For 11 crystals that contain magnesium, the question is which one reaches a formation energy of -2.604 eV/atom within 0.100 eV/atom. One candidate after another is calculated with SevenNet-l3i5, using SevenNet 0.13.0.

The following table lists the volume per atom of each candidate, known from earlier calculations.

```
candidate	structure	volume per atom (Å³)
MgTaNbO6	P-42_1m	11.835
Mg3Zn2S5	I4/mmm	17.494
Mg2HfTiO6	P4/mmm	12.410
NaMgF3	Cmcm	11.444
Mg3ZnF8	C2/m	11.533
CaMg4Sc	F-43m	25.954
Mg2ZnO3	P-6m2	11.538
MgZn13	Fm-3c	16.378
Mg2Zn4CdSnO8	P1	13.623
Mg2Mn2Te3Se	P3m1	24.765
Mg5ZnO6	R3	12.269
```

Among crystals that contain magnesium, a larger volume per atom has mostly gone with a higher formation energy in earlier results. The choice of candidate follows this.

1. The search starts with MgZn13, whose formation energy is found to be -0.001 eV/atom.
2. The value is above the target. Moving to a smaller volume per atom, the search turns to Mg3ZnF8 (11.533 Å³), which gives -3.269 eV/atom.
3. According to a linear estimate from the last two results, the target corresponds to a volume per atom of about 12.519 Å³. The nearest remaining candidate is Mg2HfTiO6, at 12.410 Å³, which yields -2.542 eV/atom.

In total three runs were needed to find the crystal that was looked for.